### Finding the strain along [100] under uniaxial stress that gives RhRu5 (Pmm2) its target volume per atom

This memo tracks a search: for RhRu5 (Pmm2), what strain along [100] under uniaxial stress brings the volume per atom to 14.113 Å³ within 0.020 Å³? Each run uses PBE in the unnamed plane-wave code. We can run the calculations at 0, +1.5, +3 and +4.5 % and at no other settings.

The first run, at +1.5 %, gives 13.913 Å³. So far the result is too low. We know that stretching a crystal usually gives it more volume, so that points to +4.5 % as the next setting. It gives 14.127 Å³. The search ends here, since this is within the tolerance. Total: two runs. Interpolated between runs, the setting for exactly 14.113 Å³ comes to about +4.30 %.